Which of 12 crystals of two elements had a maximum atomic spin moment of 2.20 μB, within 0.10 μB? We calculated one candidate after another with AM05 in VASP. The structures had been relaxed beforehand with PBEsol. The density of states near the Fermi level of each candidate was known from earlier calculations:

```
candidate            DOS within 0.2 eV of the Fermi level (states/eV per atom)
Mn3Al (Pm-3n)                                                             1.43
Co3Ir (Pmm2)                                                              1.15
Mn2S3 (R-3c)                                                              0.58
Mn2Se3 (R-3c)                                                             0.64
FeNi (P4/mmm)                                                             0.63
Mn2Te3 (R-3c)                                                             0.76
Co3Cu (I4/mmm)                                                            1.33
ThFe2 (cubic Laves)                                                       1.36
AlNi3 (Cu3Au type)                                                        0.94
Fe2Pb (P6_3/mmc)                                                          1.00
CoNi (CsCl type)                                                          1.84
CoRh (Amm2)                                                               1.45
```

Earlier results for crystals of two elements showed that those with a higher density of states near the Fermi level mostly had a smaller maximum atomic spin moment, and this guided the choice.

First, ThFe2 was calculated and gave 1.65 μB. The value fell short of the target, so we moved to a lower density of states near the Fermi level and took Co3Ir (1.15 states/eV per atom), which gave 1.71 μB. Too low: the next choice was AlNi3, whose density of states near the Fermi level was lower at 0.94 states/eV per atom. The result was 0.24 μB. The step to AlNi3 led away from the target, against expectation, so the density of states near the Fermi level did not tell the whole story. The search continued. To bring the value up, we picked Mn2S3, with a lower density of states near the Fermi level of 0.58 states/eV per atom, and obtained 2.14 μB. This was the crystal being looked for, and the search ended there.